Which of 9 crystals of four elements has a maximum zone-centre phonon frequency without LO shift of 344 cm⁻¹, within 20 cm⁻¹? The maximum zone-centre phonon frequency without LO shift is calculated for one candidate at a time with MACE-MPA-0 in MACE 0.3.16. Known from earlier work, the volume per atom of each candidate is shown below.

| candidate | volume per atom (Å³) |
|---|---|
| Ga8Sb3As3P2 (P3m1) | 25.26 |
| LiAgIBr (R3m) | 26.46 |
| V2Ga2Fe3Co (R3m) | 11.89 |
| ZnCu2PbTe4 (Aem2) | 30.80 |
| Y3ScNi4Sb4 (P-43m) | 20.98 |
| Ti3Al4Co3Cu2 (C222) | 13.70 |
| Al4AsPO3 (P-6m2) | 14.48 |
| TiMoCN (P4mm) | 10.16 |
| LaScAl2O6 (I-42m) | 10.45 |

For crystals of four elements, previous calculations show a trend: as the volume per atom rises, the maximum zone-centre phonon frequency without LO shift mostly falls. A larger volume per atom therefore suggests a lower maximum zone-centre phonon frequency without LO shift.

1. First comes LaScAl2O6, whose maximum zone-centre phonon frequency without LO shift is 748 cm⁻¹.
2. The last value is too high. A larger volume per atom points to Ga8Sb3As3P2, at 25.26 Å³, which gives 351 cm⁻¹.

Its value matches the target of 344 cm⁻¹ within the tolerance, so this is the crystal the search looked for.